### Finding the right biaxial strain in the (001) plane for a chosen in-plane stress in CoNi5 (C2/m)

At which biaxial strain in the (001) plane does the in-plane stress of CoNi5 (C2/m) reach −9.7 GPa, within 0.9 GPa? Calculations with PET-OMat-S in UPET 0.3.1 can answer this. Runs were possible at a fixed set of settings only. These were -2, -1, +1 and +2 %.

We start at +1 %. The result is 4.0 GPa.

It is known that more stretching needs more tensile stress. With the value too high, the search turns to −1 %. The result there is −4.5 GPa.

Fitting a straight line to the last two runs gives about −2.2 %. So the next run is at −2 %. It gives −9.6 GPa.

The target is reached at −2 %, where the result is −9.6 GPa.

The table below lists every run described above, in the order they were made.

```
strain (%),in-plane stress (GPa)
1,4.0
-1,-4.5
-2,-9.6
```